# The maximum zone-centre phonon frequency without LO shift of crystals of space group Pnnm and the search for a target value

The aim is to find, among 8 crystals of space group Pnnm, a crystal whose maximum zone-centre phonon frequency without LO shift is 301.81 cm⁻¹ within 9.00 cm⁻¹. Each candidate is calculated in turn with r2SCAN+D4 in the unnamed code.

The following values of mean nearest-neighbour distance for the candidates come from earlier calculations.

| candidate | mean nearest-neighbour distance (Å) |
|---|---|
| CaF2 | 2.24 |
| AlSe | 2.43 |
| CaCl2 | 2.73 |
| GaS | 2.31 |
| InSe | 2.64 |
| CaI2 | 3.12 |
| GaSe | 2.44 |
| CaBr2 | 2.89 |

For crystals of space group Pnnm, earlier results show that the maximum zone-centre phonon frequency without LO shift is mostly lower when the mean nearest-neighbour distance is larger, so the next candidate is chosen with that in mind. CaBr2 comes first. Its maximum zone-centre phonon frequency without LO shift is 213.99 cm⁻¹. That lies below the target. Choosing a smaller mean nearest-neighbour distance leads to CaCl2, at 2.73 Å, which gives 253.57 cm⁻¹. Linear estimate from the last two results: a mean nearest-neighbour distance of about 2.53 Å. The closest remaining candidate is GaSe, at 2.44 Å, giving 302.64 cm⁻¹. Its result matches the target of 301.81 cm⁻¹ within the tolerance, and the search stops after three runs.